Setting the density of MgAl2GeC (P3m1) by adjustment of pressure

The task is to determine the pressure at which the density of MgAl2GeC (P3m1) reaches 3.630 g/cm³, within 0.010 g/cm³. This is addressed by calculations with PET-OMat-S in UPET. Calculations are available only at the following settings: 0, 1.5, 3, 4.5 and 6 GPa.

A first calculation at 0 GPa yields 3.454 g/cm³. The value so far is too low. Since pressure raises the density, the next run uses 3 GPa, which gives 3.576 g/cm³.

The linear estimate based on the last two runs is approximately 4.3 GPa. The closest setting that can be used is 4.5 GPa, and it yields 3.632 g/cm³. The result agrees with the target of 3.630 g/cm³ within the tolerance, so no further runs are needed.